At what pressure is the lattice parameter a of Cs3YBr6 (Fm-3m) equal to 11.9604 Å, within 0.0700 Å? We settle this with PBEsol calculations in Quantum ESPRESSO. In this set of calculations, runs are possible at 0, 1.5, 3 and 6 GPa and nowhere in between.

Our first calculation is at 0 GPa, and it gives 12.1554 Å.

So far the result is too high. We know that pressure usually shortens the lattice parameters. That points us to 3 GPa, and this run gives 11.5746 Å.

The last two runs, joined by a straight line, point to roughly 1.0 GPa. We take 1.5 GPa, the nearest option, which gives 11.8079 Å.

Neither 0 GPa nor 1.5 GPa gives a result within the tolerance, although the target of 11.9604 Å lies between them. Of the two, 1.5 GPa comes closest with 11.8079 Å. Drawing a straight line between the two results, we would reach the target at about 0.8 GPa.

Here are all of these runs together, in the order in which we did them.

<table>
<tr><th>pressure (GPa)</th><th>a (Å)</th></tr>
<tr><td>0</td><td>12.1554</td></tr>
<tr><td>3</td><td>11.5746</td></tr>
<tr><td>1.5</td><td>11.8079</td></tr>
</table>